To find which of 14 crystals of space group P3m1 reaches a band gap of 1.97 eV within 0.10 eV, we ran HSE06@PBE calculations in GPAW 26.7.0, one candidate at a time. All calculations started from structures that had been relaxed with PBE. We used the known mean atomic mass of the candidates, listed here.

| candidate | mean atomic mass (u) |
|---|---|
| AlGaBAs3 | 55.38 |
| Tl3BiSbCl9 | 90.21 |
| MgZn3Cd2O6 | 45.10 |
| YAl3N4 | 28.23 |
| Sr3SnSe | 92.11 |
| ZnCd3Te4 | 114.13 |
| Y3Al2InN6 | 43.30 |
| CdS | 72.23 |
| YAl2N3 | 30.82 |
| Ga2InN3 | 49.38 |
| Mg2Cd4SeS5 | 61.46 |
| AlGa2B3N6 | 23.57 |
| BaAlSiH | 48.35 |
| La3AlO6 | 53.97 |

The choice followed earlier results for crystals of space group P3m1, in which a higher mean atomic mass was mostly accompanied by a smaller band gap.

For YAl2N3, the first candidate, the result was 3.24 eV. Since the result was too high, we chose Mg2Cd4SeS5, with a higher mean atomic mass (61.46 u). Its result was 2.34 eV. A linear estimate gave about 74.06 u for the mean atomic mass. The closest candidate left was CdS, with 72.23 u, and it came out at 1.92 eV. It was within the tolerance, so this crystal was the one sought and the search stopped.